### Finding the biaxial strain in the (100) plane that gives GaIn3S4 (Cm) a target mean nearest-neighbour distance

Using r2SCAN+D3(BJ) in VASP, we looked for the biaxial strain in the (100) plane at which the mean nearest-neighbour distance of GaIn3S4 (Cm) equals 2.4278 Å to within 0.0020 Å. The settings open to us are -2, -1, 0, +1 and +2 %, and no runs are possible in between.

A first run at 0 % comes out at 2.4455 Å. Our current value is too high. Physics points the way here: stretching a crystal usually moves its atoms apart. Following that, we moved to −2 % and obtained 2.4270 Å. That is close enough to the target of 2.4278 Å, and no further runs are needed.